# Which biaxial strain in the (0001) plane gives B2SbAs (P3m1) the wanted mean nearest-neighbour distance

To find the biaxial strain in the (0001) plane that gives B2SbAs (P3m1) a mean nearest-neighbour distance of 2.098 Å within 0.001 Å, I ran PET-OMAD-S calculations in UPET 0.3.1. We can only run the calculations at -2.4, -1.6, -0.8 and 0 %.

I started at −0.8 %, which gives 2.114 Å. The value so far is too high. Since stretching a crystal usually moves its atoms apart, the next run was −1.6 %, which gave 2.106 Å. A straight line through the last two runs reaches the target at about −2.40 %. The nearest available setting is −2.4 %, which gives 2.098 Å. That is close enough to 2.098 Å, so no further runs are needed.